For RuO2 (rutile), the question was which pressure would bring the mean nearest-neighbour distance to 1.9223 Å, within 0.0006 Å. Runs with PBEsol in Quantum ESPRESSO 7.5 were made to settle it. Runs could be carried out only at 0, 1.5, 3 and 4.5 GPa, so the search was restricted to these settings.

The first run, at 1.5 GPa, gave 1.9301 Å.

At this stage the value was too high. It is known that pressure usually brings the atoms closer together. The search therefore continued with 4.5 GPa, and the result was 1.9224 Å.

This was within the tolerance of the target, and the search ended after two runs.